### Control of band gap in MgTa2O6 (P4_2/mnm) by thickness of a film with (001) faces

The task is to find the thickness of a film with (001) faces at which MgTa2O6 (P4_2/mnm) has a band gap of 1.654 eV, to within 0.060 eV. Calculations with PBE, run in CP2K, are used for this. The structures were not relaxed with the method used here but were obtained earlier with PBEsol. The admissible settings are 4.6, 9.2, 13.8 and 18.4 Å, and no values between them are computed.

The first run, at 9.2 Å, gives 2.646 eV. With the value above the target and no trend yet known, the next run is at 13.8 Å. It yields 2.721 eV. Since the last step led away from the target, the next run is at 4.6 Å, on the other side. It yields 1.654 eV. This meets the target of 1.654 eV within the tolerance. The search is complete.

The table that follows summarizes every run above, ordered as performed.

```
thickness (Å)	band gap (eV)
9.2	2.646
13.8	2.721
4.6	1.654
```